Search over the biaxial strain in the (001) plane for a specified minimum direct gap in NbTl3Se2S2 (Fmm2)

Target: a minimum direct gap of 1.36 eV for NbTl3Se2S2 (Fmm2), within 0.01 eV. The setting varied is biaxial strain in the (001) plane, and each run is carried out with PBEsol in VASP. Runs are possible at -3.6, -2.4, -1.2 and 0 % and at no other setting.

At -3.6 %, the initial run yields 1.29 eV. With the first run at the limit of the range giving too low a value, the remaining settings all lie on one side of it. Of these, -2.4 % is taken next. The result is 1.37 eV. With this value inside the tolerance, the workflow finishes. An interpolation between the runs puts the exact target of 1.36 eV at roughly -2.55 %.